Matching a wanted maximum lasting d-shell moment among crystals of the CsCl type

Using PBEsol+DMFT in w2dynamics 1.1.5 on the bands of Quantum ESPRESSO 7.5, I searched 8 crystals of the CsCl type for a maximum lasting d-shell moment of 0.20 μB, within 0.01 μB, one calculation at a time. All structures were first relaxed with r2SCAN, and the calculations start from those. The DMFT results are for the paramagnetic state at 600 K.

For each candidate, the maximum instantaneous d-shell moment is known from earlier calculations. Here are the values.

\begin{tabular}{lr}
\hline
candidate & max. instantaneous moment of a d shell (μB) \\
\hline
NiGe & 0.96 \\
TiPt & 1.61 \\
MnSi & 1.85 \\
RuGe & 1.44 \\
InNi & 0.93 \\
NiSn & 0.93 \\
TaV & 1.92 \\
TiIr & 1.58 \\
\hline
\end{tabular}

In earlier results for crystals of the CsCl type, a larger maximum instantaneous d-shell moment is mostly paired with a larger maximum lasting d-shell moment. I used that pattern to decide which candidate to try.

I started with TaV, which gives 0.51 μB. That is too high, so next comes a crystal with a smaller maximum instantaneous d-shell moment: RuGe, with 1.44 μB. It gives 0.00 μB. Fitting a straight line to the last two results suggests a maximum instantaneous d-shell moment of about 1.63 μB. The nearest remaining candidate, TiPt with 1.61 μB, gives 0.27 μB. A straight line through the last two results puts the target at a maximum instantaneous d-shell moment of about 1.57 μB. Of the remaining candidates, TiIr comes nearest (1.58 μB), and it gives 0.18 μB. So the trail goes cold. The rule behind my search, read together with the values already in hand, points to a maximum instantaneous d-shell moment somewhere from 1.58 μB to 1.61 μB. None of the untried crystals has one there. Of everything I computed, TiIr came nearest, with 0.18 μB.